Exercise: setting the electron affinity of CaSnO3 (R-3) by changing the thickness of a film with (10-11) faces

At which thickness of a film with (10-11) faces does the electron affinity of CaSnO3 (R-3) reach 2.70 eV, within 0.03 eV? We answer this with TM calculations in VASP 6.6.1. The structures used here come from an earlier relaxation with HSE06. You can only run the calculation at the following settings: 4.5, 9.1, 13.6 and 18.2 Å.

We start at 9.1 Å and get 2.85 eV. Too high so far. Since one run says nothing about the direction, we add a run at 18.2 Å. It gives 3.21 eV.

That moved away from the target. We therefore turn around and try 4.5 Å, which gives 2.70 eV. This lies within the tolerance of the target, so no further runs are needed.